From 9 crystals of three elements, a crystal with a maximum zone-centre phonon frequency without LO shift of 390.66 cm⁻¹, within 30.00 cm⁻¹, is to be found. Candidates are calculated singly with r2SCAN in the unnamed plane-wave code.

Each candidate is listed below together with its known mean atomic mass.

| candidate | mean atomic mass (u) |
|---|---|
| AlGa2N3 (Imm2) | 34.7 |
| MgSiN2 (R3m) | 20.1 |
| Ga3AsP2 (P-4m2) | 57.7 |
| CuInS2 (I-42d) | 60.6 |
| MnNiSn (P6_3/mmc) | 77.4 |
| LiTaO3 (R3c) | 47.2 |
| La2CdCu (P4/mmm) | 113.4 |
| TaMoN (R3m) | 97.0 |
| Al3CuIr (P3m1) | 67.3 |

Earlier results for crystals of three elements show that those with a higher mean atomic mass mostly have a lower maximum zone-centre phonon frequency without LO shift. This is used to guide the choice of candidates.

For MgSiN2, the first candidate, the maximum zone-centre phonon frequency without LO shift comes out as 1066.13 cm⁻¹. Too high. A higher mean atomic mass is chosen next, that of MnNiSn (77.4 u), which yields 247.41 cm⁻¹. A straight line through the last two points meets the target at a mean atomic mass of about 67.4 u. The nearest remaining crystal is Al3CuIr (67.3 u), which gives 380.30 cm⁻¹. The search among the crystals ends here, since this one fulfils the condition.